**Screening crystals of four elements by band gap**

To identify, among 11 crystals of four elements, a crystal with a band gap of 1.358 eV to within 0.200 eV, r2SCAN calculations in GPAW are carried out for one candidate after another.

Earlier calculations give the formation energy of each candidate, as listed in the table below.

```
candidate,structure,formation energy (eV/atom)
ZrAlAgTe4,I-4,-0.544
Ti3Co3Si2Ge,P-62m,-0.667
TaNb3Bi2As2,Pmm2,-0.165
ZnCd2HgS4,P1,-0.710
Cs2NaLaCl6,P4/mmm,-2.429
Al2Ga5InAs8,Cm,-0.485
HfW2SnO10,Pm,-2.357
ZrNbV2Si4,Pmm2,-0.354
Zn2Sn2TeSe3,P4/mmm,-0.330
NaLaZr2O6,Pmma,-3.478
TaNbAl12Mo2,Pmmm,-0.370
```

The choice is guided by earlier results for crystals of four elements, in which the band gap is mostly smaller where the formation energy is higher.

1. First in line is Al2Ga5InAs8, with a calculated band gap of 1.132 eV.
2. Being too low, the result points towards a lower formation energy. The choice falls on Ti3Co3Si2Ge (-0.667 eV/atom), which gives 0.000 eV.
3. With Ti3Co3Si2Ge, the value has moved in the wrong direction, so factors other than the formation energy must play a part. The search goes on. As the result falls short of the target, the next candidate should have a lower formation energy. HfW2SnO10, with -2.357 eV/atom, yields 2.075 eV.
4. The next candidate, ZnCd2HgS4, has a higher formation energy, namely -0.710 eV/atom, since the last result was too high. Its value is 1.222 eV.

This is the crystal that was sought, and the search ends after four runs.